Among 11 crystals of two elements, the crystal with a transverse speed of sound of 2.694 km/s, within 0.200 km/s, was searched for by calculating candidates individually with rev-vdW-DF2 in CP2K 2026.2. The mean atomic mass of every candidate is known in advance and is given in the following table.

```
candidate         mean atomic mass (u)
Au3N (ReO3 type)                 151.2
ZrZn (CsCl type)                  78.3
TaC (rock salt)                   96.5
AlN (rock salt)                   20.5
NbAs (I4_1md)                     83.9
RuSb2 (Pnnm)                     114.9
RuS2 (Pa-3)                       55.1
GeC3 (P-4m2)                      27.2
SrO (rock salt)                   51.8
HfRu (CsCl type)                 139.8
NbB2 (P6/mmm)                     38.2
```

Among crystals of two elements, earlier results show that a higher mean atomic mass generally goes with a lower transverse speed of sound. This trend guided the choice of candidates.

For the first candidate, GeC3, the calculation gave 6.634 km/s.

With the result above the target, the search moved to RuSb2, whose mean atomic mass is higher at 114.9 u, and obtained 2.974 km/s.

The result lies above the target. The next candidate, HfRu, has a higher mean atomic mass (139.8 u) and gave 2.720 km/s.

As the value lies within the tolerance, this is the crystal sought, found after three runs.